Which of 15 crystals of space group Fmm2 has a mean nearest-neighbour distance of 2.75 Å, within 0.03 Å? To find out, I calculated the mean nearest-neighbour distance with PBE in VASP 6.6.1 for one candidate after another.

For all candidates the mean atomic mass was known beforehand, as listed here.

```
candidate,mean atomic mass (u)
ZnCd3Se2S2,78.08
Ta10Si3Ge3,131.98
Cu2GeP2Cl2,47.51
AlIn3Bi2Sb2,129.12
Mn3CoB2,40.89
Cs2Au2I3Br3,128.02
AlGa3Sb2P2,67.70
Al2In2Sb3As,90.48
TaWMo,153.58
Cd3Br3ClF2,72.27
Pd2W3Si3Ge,102.36
NbTl3Se2S2,116.01
SiSnS4,45.84
PdW3Si3Ge2,98.61
Nb4C3N,52.71
```

The choice of candidates follows earlier results for crystals of space group Fmm2: there, those whose mean atomic mass is higher mostly have a mean nearest-neighbour distance that is larger as well.

I started with NbTl3Se2S2, whose mean nearest-neighbour distance came out as 2.65 Å.

The value lies below the target, so I went on to Ta10Si3Ge3, whose mean atomic mass is higher (131.98 u). It gave 2.64 Å.

With Ta10Si3Ge3 the value moved away from the target, which the rule of thumb did not predict. The mean atomic mass is not the whole story, and I continued. To bring the value up, I turned to a crystal with a higher mean atomic mass. That was TaWMo, at 153.58 u, which gave 2.74 Å.

TaWMo gives 2.74 Å, close enough to 2.75 Å. In total I needed three runs.